The task is to find the pressure at which the maximum zone-centre phonon frequency without LO shift of Y2CdS4 (spinel) reaches 344 cm⁻¹, within 1 cm⁻¹. Calculations with r2SCAN+D3(BJ)-ATM in the unnamed plane-wave code answer it. The search is limited to 0, 0.5, 1 and 1.5 GPa. Runs cannot be made at any other setting.

A first calculation at 0 GPa gives 341 cm⁻¹.

Run one sat at the edge of the available settings. It came out too low. The remaining candidates all lie on one side. Next is 0.5 GPa. Its value is 344 cm⁻¹.

This is within the tolerance. The search ends.